The task is to identify, among 8 crystals of space group P6_222, a crystal whose elastic constant C11 equals 238.7 GPa within 8.0 GPa. Calculations are performed with r2SCAN in the unnamed plane-wave code for one candidate at a time. Values of the volume per atom from earlier calculations are available for all candidates and are listed below.

```
candidate,volume per atom (Å³)
MoSi2,13.30
WGe2,15.07
MoSn2,19.46
NbGe2,16.17
VSi2,12.49
NbSi2,14.56
NbPb2,23.15
WSi2,13.34
```

Earlier results for crystals of space group P6_222 show that those with a larger volume per atom mostly have a lower elastic constant C11, and this guides the choice of the next candidate.

1. For WGe2, with which the search opens, the result is 317.5 GPa.
2. Since the result lies above the target, we turn to a crystal with a larger volume per atom, namely NbGe2 at 16.17 Å³. It gives 291.9 GPa.
3. From the last two results on a straight line, the target lies at about 18.46 Å³ in volume per atom. The run on MoSn2 (19.46 Å³) gives 235.3 GPa.

Since the value falls inside the tolerance, the search ends here with this crystal as the one sought.